Calculations with ABINIT at the revPBE level are applied to 9 crystals that contain germanium, one at a time, to find a crystal whose minimum direct gap is 3.0 eV within 0.1 eV. The crystal structures used here had previously been relaxed with PBEsol. Each candidate's mean atomic mass, known from the outset, is collected in the table that follows.

| candidate | mean atomic mass (u) |
|---|---|
| SiGe3 (P-4m2) | 61.5 |
| Li2GePbS4 (I-4) | 52.7 |
| Li2GePbSe4 (I-4) | 76.2 |
| Si2Ge (P3m1) | 42.9 |
| Li2GePbTe4 (I-4) | 100.5 |
| Si14GeSn (P-42m) | 36.5 |
| ZrTiGe2O6 (I4mm) | 38.0 |
| HfSi4GeN8 (I-4) | 34.0 |
| SiGeO4 (Cmmm) | 27.5 |

The choice of candidates was guided by earlier results for crystals that contain germanium, in which a higher mean atomic mass is mostly accompanied by a smaller minimum direct gap.

The search starts with Li2GePbTe4, for which the calculation gives 0.7 eV. The value lies below the target, which points to a candidate whose mean atomic mass is lower. For Li2GePbS4, with 52.7 u, the result is 1.9 eV. Too low a result leads next to HfSi4GeN8, whose mean atomic mass of 34.0 u is lower, and the calculation gives 2.6 eV. As the result falls short of the target, the search turns to a crystal with a lower mean atomic mass, namely SiGeO4 (27.5 u), and obtains 3.2 eV. Taken together, the results obtained so far and the rule that guided the search place the desired crystal at a mean atomic mass between 27.5 u and 34.0 u, yet none of the untried candidates falls within that window. The closest value came from SiGeO4, at 3.2 eV.